Search over the pressure for SrZrTi2O6 (P4/mmm), target change in volume per atom -1.80 %, tolerance 0.20 %. Method r2SCAN, program VASP. The calculations can be done at 4, 8, 12 and 16 GPa and at no other settings.

Initial setting 12 GPa. Result: -5.27 %. Below target. To find the direction, a second run at 4 GPa: -1.93 %. That meets the target -1.80 % within tolerance. Search stopped after two runs.